## Data on YbMg2Bi2 (P-3m1): biaxial strain in the (0001) plane and the resulting band gap

The question is which biaxial strain in the (0001) plane gives YbMg2Bi2 (P-3m1) a band gap of 0.596 eV, within 0.020 eV. It is answered by calculations with HSE06, carried out in VASP. The geometries were taken from an earlier relaxation with PBE. Calculations are available only at the following settings: -2.4, -1.2, 0, +1.2 and +2.4 %.

The search begins at 0 %, which gives 0.904 eV. The value is too high. As a single run gives no direction, a second is made at -1.2 %, giving 1.062 eV. On a straight line through the two latest runs, the target falls at about +2.3 %. At +2.4 %, the nearest setting, the value is 0.583 eV. As this falls within the tolerance, the search is complete.